Finding the share of P replaced by As at which GaP (zinc blende) reaches a given density

Which share of P replaced by As gives GaP (zinc blende) a density of 4.446 g/cm³, within 0.060 g/cm³? Runs with PBEsol in VASP 6.6.1 settle the question. Calculations are available only at the following settings: 0, 25, 50, 75 and 100 %.

A first run is made at 0 %. It gives 4.165 g/cm³. Since the first run sat at the edge of the available settings and fell short, the next run uses 25 % from the remaining side. The result is 4.481 g/cm³. This is within the tolerance, which ends the search after two runs. An interpolation between the runs gives about 22.2 % for exactly 4.446 g/cm³.